Our target is a density of 5.86 g/cm³ for ZrTi5N6 (C2/m), within 0.01 g/cm³. We vary the biaxial strain in the (001) plane and calculate each setting with PET-OMat-S in UPET. The answer has to come from a fixed set of settings, because runs are possible only at -3, -2, -1 and 0 %.

Our first setting is 0 %. It gives 5.70 g/cm³.
The value so far is too low. Since stretching a crystal usually lowers its density, we move to -1 %, which gives 5.78 g/cm³.
A linear estimate from the last two runs points to about -2.0 %. We run at -2 %, the closest setting we have, and get 5.86 g/cm³.
This result meets the target within the tolerance, and the search ends.